# Which of the crystals that contain vanadium has the wanted maximum instantaneous d-shell moment

The task is to find, among 9 crystals that contain vanadium, a crystal with a maximum instantaneous d-shell moment of 1.97 μB, to within 0.01 μB. Each candidate is calculated separately with PBEsol+DMFT in w2dynamics. These calculations start from structures relaxed with r2SCAN. The DMFT results are for the paramagnetic state at 600 K. Earlier calculations give the maximum lasting d-shell moment for every candidate. These values are collected in the following table.

```json
[
  {"candidate": "VGaO4 (P2/c)", "max. lasting moment of a d shell (μB)": 0.0},
  {"candidate": "VWB4 (Pmma)", "max. lasting moment of a d shell (μB)": 0.2},
  {"candidate": "Hf3VCo4 (Im-3m)", "max. lasting moment of a d shell (μB)": 1.7},
  {"candidate": "TaVAl6 (P4/mmm)", "max. lasting moment of a d shell (μB)": 0.1},
  {"candidate": "TiVAs (P4/nmm)", "max. lasting moment of a d shell (μB)": 0.3},
  {"candidate": "VPt (Pmma)", "max. lasting moment of a d shell (μB)": 0.5},
  {"candidate": "VWSiC (Pmm2)", "max. lasting moment of a d shell (μB)": 0.2},
  {"candidate": "Ta2V2CN (P3m1)", "max. lasting moment of a d shell (μB)": 0.2},
  {"candidate": "Ti3VS8 (Immm)", "max. lasting moment of a d shell (μB)": 0.8}
]
```

For crystals that contain vanadium, earlier results link a larger maximum lasting d-shell moment to a larger maximum instantaneous d-shell moment in most cases. The choice of candidates follows this rule.

For Ta2V2CN, the first candidate, the calculation gives 1.85 μB.

We need a higher value and therefore a larger maximum lasting d-shell moment. The next candidate, VPt (0.5 μB), yields 1.97 μB.

This crystal is the one that was looked for, and the search ends.